Our target is a band gap of 0.8 eV, within 0.2 eV, among 10 crystals that contain gallium. The band gap is calculated one crystal at a time with HSEsol in the unnamed plane-wave code. The crystal structures had been relaxed beforehand, using PBEsol. The mean atomic mass is already known for every candidate, as listed below.

| candidate | mean atomic mass (u) |
|---|---|
| Y2GaInO6 (P-6m2) | 45.83 |
| AlGa3SbAs2P (Cm) | 67.34 |
| AlGa2N3 (P3m1) | 34.74 |
| Ga3Sb2P (Imm2) | 80.61 |
| Ga4In4Bi3SbAs4 (R3m) | 111.66 |
| GaBAs2 (R3m) | 57.59 |
| LaGaO3 (Imma) | 51.33 |
| AlGa4As3P2 (I-4m2) | 59.26 |
| GaBSb2 (P3m1) | 81.01 |
| Ga2O3 (Ia-3) | 37.49 |

For crystals that contain gallium, earlier results suggest a simple rule: a higher mean atomic mass mostly means a smaller band gap. We follow it here. First up is Ga2O3, with a band gap of 4.1 eV. Above the target, so we choose Ga3Sb2P, whose mean atomic mass of 80.61 u is higher, and obtain 0.8 eV. Close enough to 0.8 eV. This crystal is the one we were after.